The task is to find the strain along [010] under uniaxial stress at which NbWSi4 (C2/m) has a volume per atom of 13.942 Å³, within 0.010 Å³. I use PET-OMAD-S calculations in UPET for it. I can run the calculations at -1.5, -0.75, 0, +0.75 and +1.5 % and at no other settings.

My first run is at 0 %. It gives 13.890 Å³. So far the value comes out too low. I choose +1.5 % next because stretching a crystal usually gives it more volume, and it gives 13.997 Å³. The linear estimate from the last two runs puts the target at about +0.73 %. At +0.75 %, the closest setting I can use, the value is 13.944 Å³. This lies within the tolerance, so I stop the search.